We look among 10 crystals that contain nickel for a formation energy of -0.168 eV/atom, within 0.020 eV/atom. The formation energy is computed for a single candidate at a time, using LDA in SIESTA 5.4.2. For each candidate, the table shows its known mean atomic mass.

```
candidate    structure  mean atomic mass (u)
NiPtTe2            R3m                   127
In2NiAu           P2/m                   121
AlNi         CsCl type                    43
CoNiRu2           P3m1                    80
Al5Ni4Cu         P-6m2                    43
Ni3Sn4            C2/m                    93
Ni3S4            Fd-3m                    43
Ni3Sn2Sb2         C2/m                    94
TiAl9Ni2Pt3         R3                    66
CoNiPt2Si2        R-3m                    94
```

Earlier results for crystals that contain nickel show a pattern. Those with a higher mean atomic mass mostly have a higher formation energy. This guides the choice of the next candidate. The first candidate is NiPtTe2. Its formation energy comes out at -0.108 eV/atom. That is too high. So the next crystal should have a lower mean atomic mass. We pick Ni3Sn2Sb2, with 94 u. It gives -0.154 eV/atom. So the search has found its crystal. It took two runs.